Finding the biaxial strain in the (0001) plane that gives Zr (hcp) a chosen density

This section determines the biaxial strain in the (0001) plane that brings the density of Zr (hcp) to 7.00 g/cm³ within 0.01 g/cm³. The calculations use PBEsol in VASP. Our calculations admit no settings other than -3.6, -2.4, -1.2 and 0 %.

At 0 %, the starting point, the calculation yields 6.74 g/cm³.

So far the value is too low. Given that stretching a crystal usually lowers its density, the search turns to −2.4 %, where the calculation yields 6.91 g/cm³.

Drawing a straight line through the last two results, we expect the target at about −3.7 %. The nearest setting we can use is −3.6 %, which yields 7.00 g/cm³.

With this value inside the tolerance, the search stops. It takes three runs in all.